Out of 9 crystals with the wurtzite structure, one is sought whose elastic constant C33 equals 103.0 GPa within 2.0 GPa. The elastic constant C33 is computed candidate by candidate with Stillinger-Weber in LAMMPS.

The starting point is the mean nearest-neighbour distance of each candidate, taken from earlier calculations. The table lists them.

| candidate | mean nearest-neighbour distance (Å) |
|---|---|
| CdSe | 2.62 |
| ZnS | 2.34 |
| CdS | 2.53 |
| GaN | 1.95 |
| HgS | 2.54 |
| ZnSe | 2.45 |
| ZnTe | 2.64 |
| HgSe | 2.63 |
| HgTe | 2.80 |

Earlier results for crystals with the wurtzite structure show that the mean nearest-neighbour distance and the elastic constant C33 mostly move in opposite directions. This trend guides the choice of candidates.

For the first candidate, ZnS, the elastic constant C33 is 111.7 GPa. Too high a value calls for a larger mean nearest-neighbour distance. The candidate ZnSe, with 2.45 Å, is calculated next and gives 103.1 GPa. It meets the target of 103.0 GPa within the tolerance. The search ends after two runs.